At what share of Si replaced by Ge does the band gap of Si3N4 (P6_3/m) reach 2.14 eV, to within 0.10 eV? We answer this with calculations using PBEsol in VASP 6.6.1. Only the settings 0, 33.3, 50, 83.3 and 100 % can be computed. Intermediate values are not available.

At 83.3 % the calculation gives 2.51 eV.

The value is above the target. One run alone does not show the direction to move in, so we try 50 % next and obtain 3.27 eV.

The straight line through the last pair of points crosses the target at about 100 %, so the next run is at 100 %, the nearest setting. It yields 2.13 eV.

That result is close enough to the target of 2.14 eV, and the search ends after three runs.